### Search over share of Si replaced by Ge for a specified band gap of Si4SnC5 (I-4m2)

The aim is to find the share of Si replaced by Ge that brings the band gap of Si4SnC5 (I-4m2) to 1.542 eV, within a tolerance of 0.004 eV. The calculations are carried out with r2SCAN in GPAW. No settings other than 0, 25, 62.5, 87.5 and 100 % could be computed in this series.

At 100 %, the result was 1.704 eV. Because the first run was made at the extreme setting and its result was too high, the search can proceed in one direction only. The run at 87.5 % followed and gave 1.682 eV.

According to a linear estimate based on the last two runs, the target lies at about 8 %. The nearest possible setting is 0 %, and it gave 1.458 eV. A straight line through the last two runs reaches the target at about 33 %. The nearest available setting, 25 %, gave 1.542 eV. This result falls within the accepted tolerance around the target of 1.542 eV. No further setting was tested.